Using SevenNet-0 in SevenNet 0.13.0, we search 15 crystals that contain aluminium for one with a formation energy of −2.28 eV/atom, allowing a deviation of 0.10 eV/atom. Candidates are calculated one at a time. Earlier calculations give the volume per atom for every candidate, as shown in the following table.

| candidate | volume per atom (Å³) |
|---|---|
| ZrNb2Mn8Al (P3m1) | 13.3 |
| Mg2Al3InO8 (Cm) | 10.8 |
| Al2Ga2SbP3 (Pm) | 22.6 |
| AlGa2AsP2 (P3m1) | 21.7 |
| Al3BiO6 (R3) | 10.2 |
| ScAl2InO6 (R3) | 10.3 |
| Al4Ga4P7N (Cm) | 19.7 |
| Al3In3Sb2As3P (P31m) | 28.0 |
| AlCo (CsCl type) | 11.6 |
| TiAlRu2 (P4/mmm) | 14.2 |
| Al3Ga5Sb4AsN3 (P3m1) | 21.2 |
| GaAl3N4 (Cm) | 10.9 |
| AlCu2Ag (F-43m) | 13.9 |
| LiAlO2 (R3m) | 9.1 |
| Sc2AlCu3O6 (C2/m) | 12.1 |

In earlier results for crystals that contain aluminium, the volume per atom and the formation energy mostly rise together, so a larger volume per atom points to a higher formation energy. This guides the choice. We begin with Al3In3Sb2As3P. Its formation energy comes out as −0.28 eV/atom. The value lies above the target. We therefore choose a crystal with a smaller volume per atom, namely Al4Ga4P7N (19.7 Å³), which gives −0.48 eV/atom. That is too high. Moving to a smaller volume per atom, we take ScAl2InO6, whose volume per atom is 10.3 Å³. Its result is −2.76 eV/atom. The linear estimate from the last two results is a volume per atom of about 12.3 Å³. The closest remaining candidate is Sc2AlCu3O6, with 12.1 Å³, and it yields −2.29 eV/atom. The search ends here, as this crystal matches what we were looking for.